At what biaxial strain in the (0001) plane does the mean nearest-neighbour distance of ZnS (P6_3mc) reach 2.3239 Å, within 0.0008 Å? We answer this with PBEsol calculations in GPAW. Only a fixed set of settings can be run: -0.8, 0, +0.8 and +1.6 %.

Our first setting is 0 %. It gives 2.3185 Å.

With the value too low, we look to what we know: stretching a crystal usually moves its atoms apart. This points to +0.8 %, which gives 2.3219 Å.

A straight line through the last two runs reaches the target at about +1.27 %. The nearest available setting is +1.6 %. It gives 2.3243 Å.

Good, that is within the tolerance. No more runs are needed.

Here are all the runs from above, in the order in which they were done.

| strain (%) | mean nearest-neighbour distance (Å) |
|---|---|
| 0 | 2.3185 |
| 0.8 | 2.3219 |
| 1.6 | 2.3243 |